Using GPAW 26.7.0 at the r2SCAN level, we searched for the biaxial strain in its plane giving Bi2TeSe2 (single layer) a band gap of 1.39 eV, within 0.01 eV. Before the calculations, the structures were relaxed using LDA. Only -1.6, -0.8, 0, +0.8 and +1.6 % can be used as settings for the runs.

The first run, at 0 %, gives 1.54 eV. The value is above the target. With only one point the direction is unclear, so a second run at +0.8 % was made, giving 1.46 eV. Drawing a straight line through the last two results suggests about +1.50 %. The nearest setting we can use is +1.6 %, giving 1.39 eV. That is within the tolerance of the target, so the search stops here.